**Biaxial strain in the (001) plane as a route to a target density in HfWO4 (Cmmm)**

The aim is to find the biaxial strain in the (001) plane at which HfWO4 (Cmmm) has a density of 9.718 g/cm³, within 0.008 g/cm³. Each run is a PBE calculation in SIESTA 5.4.2. The search is limited to the settings -1.5, -1, -0.5 and 0 %, since runs are possible there and nowhere else.

The first setting is 0 %, and it gives 9.655 g/cm³. So far the result is too low. It is known that stretching a crystal usually lowers its density. This points to −0.5 % as the next setting, which gives 9.693 g/cm³. By a linear estimate from the last two runs, the target lies at about −0.83 %. The next run uses the nearest setting, −1 %, and gives 9.735 g/cm³. The search ends without a match. Between −1 % and −0.5 %, two adjacent settings, the result passes 9.718 g/cm³, yet neither lands within the tolerance. −1 % comes closest, giving 9.735 g/cm³. Interpolating linearly between them gives a setting of about −0.80 %.